Search over strain along [010] under uniaxial stress for a target volume per atom of Ta2O5 (Cmmm)

It is to be determined at which strain along [010] under uniaxial stress the volume per atom of Ta2O5 (Cmmm) is 14.201 Å³, with a tolerance of 0.010 Å³. CHGNet 0.3.0 calculations in the chgnet package are used for this. The choice of setting is confined to -2, -1, 0, +1 and +2 %, as runs cannot be performed anywhere else.

A first run was made at 0 %, giving 14.140 Å³. The value obtained so far is too low. Since stretching a crystal usually gives it more volume, the next run is made with +1 %, which gives 14.198 Å³. The value is accepted, since it falls within the tolerance of the target. The search ends after two runs.